The question addressed here is what strain along [110] under uniaxial stress gives ScAlN2 (P4/mmm) a density of 4.169 g/cm³, to within 0.004 g/cm³. Each step is a calculation with PBEsol, carried out in ABINIT. The available settings are limited to 0, +1.2, +2.4 and +3.6 %.

The search begins at +2.4 %, which yields 4.115 g/cm³.

The current value is too low, and stretching a crystal usually lowers its density. The search therefore continued with +1.2 %, which produced 4.142 g/cm³.

Drawing a straight line through the last two results puts the target near 0.0 %. At 0 %, the nearest setting available, the value is 4.169 g/cm³.

As this is close enough to the target of 4.169 g/cm³, no further runs were needed.